## A crystal with a target ionisation energy among films that contain tin

Among 12 films that contain tin, the aim is one with an ionisation energy of 4.808 eV, within 0.100 eV. Candidates are calculated one after another with r2SCAN in VASP. Below is the mean nearest-neighbour distance of each candidate, taken from earlier calculations.

```
candidate        crystal structure    film  mean nearest-neighbour distance (Å)
SnSiO4(010)                   Cmmm   9.7 Å                               1.8436
HfSnO4(100)                   Cmmm  13.4 Å                               2.0205
Si4SnC(100)                   Imm2   3.6 Å                               2.0832
ZnSi2SnO6(001)                C2/c   5.1 Å                               1.6861
Cs2SnI6(111)                 Fm-3m  13.3 Å                               3.1488
Sn3Te2Se(11-20)              P-3m1   4.4 Å                               2.8504
ZnSnO3(0001)                   R-3  18.7 Å                               2.0057
Cs2SnCl6(111)                Fm-3m   6.0 Å                               2.7105
GeSnTeSe(11-20)                R3m   6.3 Å                               2.6417
GeSnSb2Te5(010)                 Cm   6.2 Å                               2.7846
SnPbTeSe(100)               P4/nmm   4.4 Å                               2.8940
Ge2SnN4(010)                P2_1/m   6.4 Å                               1.8195
```

The choice of candidates rests on earlier results for films that contain tin: those with a larger mean nearest-neighbour distance mostly have a lower ionisation energy.

I started with Si4SnC(100). Its ionisation energy comes out as 5.119 eV. Too high. I moved to a larger mean nearest-neighbour distance with GeSnTeSe(11-20) (2.6417 Å), which gives 4.925 eV. A linear estimate through the last two results puts the mean nearest-neighbour distance at about 2.9785 Å. The nearest remaining crystal, SnPbTeSe(100) at 2.8940 Å, gives 4.786 eV. This is the crystal in question. The search is finished after three runs.